Our target is a bulk modulus of 70.9 GPa, with a tolerance of 4.0 GPa. The candidates are 10 crystals of three elements. We compute their bulk moduli one by one with MACE-MPA-0 in MACE. Earlier calculations provide one number per candidate, the mean nearest-neighbour distance. The table shows them.

| candidate | structure | mean nearest-neighbour distance (Å) |
|---|---|---|
| Zr2SiN4 | spinel | 1.931 |
| In2WB2 | Imm2 | 2.063 |
| GeSn2C | R3m | 2.324 |
| Fe3Cu3Sn2 | P-6m2 | 2.542 |
| CuAg2Bi | P3m1 | 2.782 |
| Co2CuTe4 | spinel | 2.558 |
| Al3Ni2Cu3 | P-6m2 | 2.396 |
| MnCdTe2 | R-3m | 2.941 |
| MgCuO2 | Cm | 1.970 |
| Ge2N2O | C2/m | 1.862 |

Earlier results give us a guide for crystals of three elements. In them, the mean nearest-neighbour distance and the bulk modulus mostly move in opposite directions. So a larger mean nearest-neighbour distance points to a lower bulk modulus.

1. The search begins with CuAg2Bi, which gives 60.9 GPa.
2. The last result lies below the target. We pick Co2CuTe4, since its mean nearest-neighbour distance of 2.558 Å is smaller. Its result is 71.3 GPa.

This is within the tolerance. So this crystal is the one we were looking for.